The pressure required for SiGe15 (Pm) to have a density of 5.17 g/cm³, within a tolerance of 0.01 g/cm³, is found through a series of PBEsol calculations in GPAW. Calculations are available only at the settings 0, 1, 2 and 3 GPa.

A first calculation at 3 GPa yields 5.30 g/cm³. The value obtained so far is too high. Since pressure raises the density, the next run uses 2 GPa, which gives 5.24 g/cm³.

A linear estimate from the last two results places the target near 0.8 GPa. The closest setting available, 1 GPa, yields 5.17 g/cm³. This value lies within the tolerance of the target, so the search stops here.

All runs described above appear in the table below, in the order of their execution.

| pressure (GPa) | density (g/cm³) |
|---|---|
| 3 | 5.30 |
| 2 | 5.24 |
| 1 | 5.17 |